The task is to tune the pressure for Li2Be2TeC (P4mm) until its change in volume per atom is -12.7 %, give or take 0.6 %. Each run is a PW91 calculation in GPAW. Only 5, 10, 15 and 20 GPa can be used as settings.

At 20 GPa, the first run gives -20.0 %.

As the first run was made at an end of the range and fell short, there is just one direction left to explore. Trying 10 GPa gives -13.1 %. The result lies within the tolerance, so the search is over.